Which of 10 films that contain oxygen reaches a work function of 6.3 eV within 0.2 eV? We answer this by calculating each candidate in turn with PBEsol in Quantum ESPRESSO 7.5.

The table below lists the mean nearest-neighbour distance of every candidate from earlier calculations.

| candidate | crystal structure | film | mean nearest-neighbour distance (Å) |
|---|---|---|---|
| Ca2CuCl2O2(100) | I4/mmm | 9.6 Å | 2.2734 |
| Ba2LiOsO6(110) | Fm-3m | 8.6 Å | 2.0545 |
| Sr2VO4(001) | I4/mmm | 6.3 Å | 2.1149 |
| Ca2CuO3(001) | Immm | 12.0 Å | 2.0513 |
| Ir2SO3(100) | – | 9 Å, S at the surface | 1.9972 |
| Ag3O4(010) | P2_1/c | 4.6 Å | 1.9929 |
| Sr2CuO4(001) | I4/mmm | 12.2 Å | 2.0800 |
| HfWO4(010) | Pmmm | 3.4 Å | 1.9858 |
| Sr2CuO3(001) | Immm | 18.8 Å | 2.1216 |
| RuGeO4(010) | Cmmm | 9.5 Å | 1.8919 |

The search draws on earlier results for films that contain oxygen, in which the work function is mostly smaller where the mean nearest-neighbour distance is larger. Our first calculation, on Ca2CuO3(001), returns 2.7 eV. Too low. The next candidate, RuGeO4(010), has a smaller mean nearest-neighbour distance (1.8919 Å) and yields 6.2 eV. That matches the target of 6.3 eV, and the search stops after two runs.